## Matching a wanted minimum direct gap within crystals of three elements

The minimum direct gap should be 1.46 eV, within 0.05 eV. Candidates: 8 crystals of three elements, calculated in turn with PBEsol+D3 in GPAW. Structures were relaxed beforehand with LDA.

Already available for all candidates is the mean atomic mass:

| candidate | structure | mean atomic mass (u) |
|---|---|---|
| Al4GaP5 | Imm2 | 33.25 |
| Al4GaSb5 | Imm2 | 78.65 |
| Al4GaAs5 | Imm2 | 55.23 |
| GaIn2P3 | I-4m2 | 65.38 |
| CsTlCl3 | Fm-3m | 88.73 |
| Al2GaN3 | P6_3mc | 27.62 |
| Al2GaP3 | P3m1 | 36.10 |
| InAlN2 | P3m1 | 42.45 |

Among crystals of three elements, a higher mean atomic mass has mostly gone with a smaller minimum direct gap in earlier results. The search uses this to pick candidates. The first candidate is Al4GaAs5. Its minimum direct gap comes out as 1.35 eV. To bring the value up, InAlN2 is chosen for its lower mean atomic mass (42.45 u). Result: 1.02 eV. InAlN2 does not follow the trend in mean atomic mass and moves away from the target. Proceeding with the remaining candidates. To bring the value up, Al4GaP5 is chosen for its lower mean atomic mass (33.25 u). Result: 1.46 eV. This crystal matches the target within the tolerance, which ends the search after three runs.